Crystals of space group P-6m2: locating a crystal with a chosen mean nearest-neighbour distance

This search covers 10 crystals of space group P-6m2. We seek a mean nearest-neighbour distance of 2.780 Å within 0.030 Å. Each candidate is calculated in turn with rev-vdW-DF2 in Quantum ESPRESSO. We already know the mean atomic mass of all candidates. The table shows it.

| candidate | mean atomic mass (u) |
|---|---|
| ScTaP2Cl2 | 60 |
| TaWTe4 | 146 |
| GeSnC2 | 54 |
| TaCrAs2Cl2 | 76 |
| TiMoTe4 | 109 |
| In2PCl | 74 |
| ZnSiN2 | 30 |
| CaZnGeAs2 | 66 |
| HfWS4 | 82 |
| WSO | 77 |

Among crystals of space group P-6m2, those with a higher mean atomic mass mostly have a larger mean nearest-neighbour distance, according to earlier results. The search uses this trend. The search begins with ScTaP2Cl2, which gives 2.611 Å. Below the target, the search moves to a higher mean atomic mass and takes TaCrAs2Cl2 (76 u). This gives 2.496 Å. For TaCrAs2Cl2, the value went the wrong way. The mean atomic mass alone does not decide the result. We continue. Since the value is too low, we try TiMoTe4. Its mean atomic mass of 109 u is higher. The result is 2.761 Å. This crystal matches the target of 2.780 Å. No further candidates are needed.